### Screening of crystals of space group I4/mmm with respect to density

The aim was to find which of 12 crystals of space group I4/mmm has a density of 0.98 g/cm³ to within 0.20 g/cm³. Candidates were calculated one after another with VASP 6.6.1 at the PBE level. The following table gives the known mean atomic mass for each candidate.

```json
[
  {"candidate": "Ni2Te2O", "mean atomic mass (u)": 77.7},
  {"candidate": "Na2H", "mean atomic mass (u)": 15.7},
  {"candidate": "Tl2As", "mean atomic mass (u)": 161.2},
  {"candidate": "Cu2BiS2", "mean atomic mass (u)": 80.0},
  {"candidate": "V3Br", "mean atomic mass (u)": 58.2},
  {"candidate": "Ga2PN", "mean atomic mass (u)": 46.1},
  {"candidate": "Be4Os", "mean atomic mass (u)": 45.3},
  {"candidate": "BeSe3", "mean atomic mass (u)": 61.5},
  {"candidate": "B5As2", "mean atomic mass (u)": 29.1},
  {"candidate": "La2S", "mean atomic mass (u)": 103.3},
  {"candidate": "BeAg2F4", "mean atomic mass (u)": 43.0},
  {"candidate": "Li3ZrN2", "mean atomic mass (u)": 23.3}
]
```

Among crystals of space group I4/mmm, a higher mean atomic mass has been found in earlier results to go mostly with a higher density, and the selection was guided accordingly.

A value of 5.85 g/cm³ was obtained for the first candidate, La2S. This result is too high, so a crystal with a lower mean atomic mass was chosen next: Li3ZrN2, whose mean atomic mass is 23.3 u. It gave 3.06 g/cm³. The value being above the target, the next candidate was Na2H, which has a lower mean atomic mass (15.7 u). It gave 0.93 g/cm³. Agreement within the tolerance was thereby obtained, and the search among the crystals was ended after three runs.